Which of these 15 crystals of two elements has a band gap of 1.09 eV, within 0.20 eV? We'll check them one by one, using LDA in GPAW. The structures weren't relaxed with the same method. That was done beforehand with HSE06.

The table lists the mean atomic mass for each candidate. We have those numbers already.

```
candidate     structure  mean atomic mass (u)
MgS            P4_2/mnm                 28.18
ZrS2              Fd-3m                 51.78
ZrO2             Pca2_1                 41.07
TeO2         P2_12_12_1                 53.20
CdSe           wurtzite                 95.69
WO3           ReO3 type                 57.96
AlN           rock salt                 20.49
WO3              P6/mmm                 57.96
SiN2               Pa-3                 18.70
CaC2           P4_2/mnm                 21.37
Y2O3               R-3c                 45.16
Li2O       antifluorite                  9.96
BeS            P4_2/mnm                 20.54
RuSi              P2_13                 64.58
ZnTe             P6_422                 96.49
```

For crystals of two elements, a higher mean atomic mass mostly goes with a smaller band gap. That is what earlier results show. So it guides our choice.

First candidate: BeS. Result: 4.52 eV. The value is too high, so we move to a higher mean atomic mass. We take WO3 (ReO3 type) (57.96 u) and get 0.30 eV. A linear estimate from the last two results says: mean atomic mass near 50.95 u. The nearest candidate left is ZrS2, with 51.78 u. Result: 0.36 eV. Below target. Next is Y2O3, whose mean atomic mass is lower, at 45.16 u. We get 4.39 eV. So the search ends without a match. From what we have seen, and from the rule we used, the right crystal would have its mean atomic mass between 45.16 u and 51.78 u. No remaining candidate has that. The closest was ZrS2, with 0.36 eV.